## Minimum direct gap of BN (Fmm2) as a function of biaxial strain in the (010) plane

Calculations with rev-vdW-DF2 in Quantum ESPRESSO 7.5 are used to find the biaxial strain in the (010) plane at which BN (Fmm2) attains a minimum direct gap of 4.56 eV, to within 0.01 eV. Calculations are available only at the settings -1, -0.5, 0, +0.5 and +1 %.

The first run, at 0 %, gives 4.48 eV. This value is too low, and a single run does not show which direction to take, so a second run is made at +0.5 %. It gives 4.45 eV. A linear estimate from the last two results places the target near -1.33 %. The closest setting available, -1 %, yields 4.56 eV. The result therefore matches the target of 4.56 eV within the tolerance, and no further runs are needed.

In the order in which they were performed, the runs are as follows.

| strain (%) | minimum direct gap (eV) |
|---|---|
| 0 | 4.48 |
| 0.5 | 4.45 |
| -1 | 4.56 |